The goal is the strain along [110] under uniaxial stress that brings the transverse strain of BaSrTi2O6 (P4mm) to 0.510 %, within 0.050 %. We calculate with PBEsol in VASP. Runs exist only at the following settings: -1.6, -0.8, +0.8 and +1.6 %.

We start at −0.8 % and obtain 0.251 %.

The current value is too low, and a crystal that is stretched in one direction usually shrinks across it. The search therefore continues with −1.6 %, where it finds 0.528 %.

That matches the target of 0.510 % within the tolerance, and the search ends after two runs.

Between the runs, interpolation reaches exactly 0.510 % at roughly −1.548 %.